We search 11 crystals that contain iodine for a band gap of 1.68 eV, within 0.07 eV, calculating one candidate at a time with rVV10 in the unnamed code. We already know the formation energy of each candidate from previous calculations. The values are as follows.

\begin{tabular}{lrr}
\hline
candidate & structure & formation energy (eV/atom) \\
\hline
GePbI2Br2 & P2/m & -0.924 \\
SiSI2 & C2/m & -0.243 \\
Ge3SnI8 & R-3m & -0.755 \\
LuPbAsI2 & P-6m2 & -0.596 \\
SnH9C3I & P2\_1/m & -0.207 \\
PbBiAsI2 & P-6m2 & -0.263 \\
SnPb2I6 & P-3m1 & -0.956 \\
ScPbAsI2 & P-6m2 & -0.634 \\
Al2AsI & Cm & -0.314 \\
H2SeC6S2I2 & P-1 & 0.163 \\
PTeI & P3m1 & -0.126 \\
\hline
\end{tabular}

The choice follows a trend seen in earlier results for crystals that contain iodine. Those with a higher formation energy mostly have a smaller band gap.

The first candidate is LuPbAsI2. It gives 0.80 eV.

Too low. A lower formation energy should help, so we try GePbI2Br2 (−0.924 eV/atom) and get 1.76 eV.

We need a lower value, so we choose Ge3SnI8, with a higher formation energy of −0.755 eV/atom. Its result is 1.68 eV.

So this is the crystal we want. The search takes three runs in total.